Finding the right pressure for a chosen maximum zone-centre phonon frequency without LO shift in ZrHfO4 (R-3m)

The goal is a maximum zone-centre phonon frequency without LO shift of 584 cm⁻¹ for ZrHfO4 (R-3m), give or take 1 cm⁻¹. The question is what pressure gets there. We use MACE-MPA-0 calculations in MACE 0.3.16 to find out. Runs were possible at a fixed set of settings only. These were 0, 1.5, 3, 4.5 and 6 GPa.

The first run is at 0 GPa. It gives 574 cm⁻¹. A value that is too low at an end of the range leaves just one direction to go. So the search moves to 1.5 GPa. This run gives 579 cm⁻¹. A linear estimate puts the target at roughly 3.0 GPa. We try 3 GPa, the nearest setting, and get 584 cm⁻¹. The target is reached, and the search ends after three runs.